# Crystals that contain tin: locating a target formation energy

Among 8 crystals that contain tin, the one sought has a formation energy of -2.0422 eV/atom, allowing 0.0200 eV/atom. Its formation energy is obtained candidate by candidate with PBE+D3(BJ) in VASP.

The table lists the mean nearest-neighbour distance for each candidate, known from earlier calculations.

```
candidate	structure	mean nearest-neighbour distance (Å)
Pt4Sn4Te3Se5S8	Cm	2.5805
SrSnO2	P4mm	2.2876
Nb2PtSn2S10	Cm	2.4274
MgSnTe2	P-6m2	2.8245
CuSn2	I4/mmm	2.8535
GeSnSb4Se8	Cm	2.7830
Sn3Se5S	P3m1	2.7015
TiSnTe4	P3m1	2.8571
```

In earlier results for crystals that contain tin, crystals whose mean nearest-neighbour distance is larger mostly had a higher formation energy. The search follows this rule within the family.

Starting with Pt4Sn4Te3Se5S8 gives -0.3496 eV/atom.

Too high a value calls for a smaller mean nearest-neighbour distance. The candidate SrSnO2, with 2.2876 Å, is calculated next and gives -2.0353 eV/atom.

That value meets the target of -2.0422 eV/atom, so this crystal is the one looked for.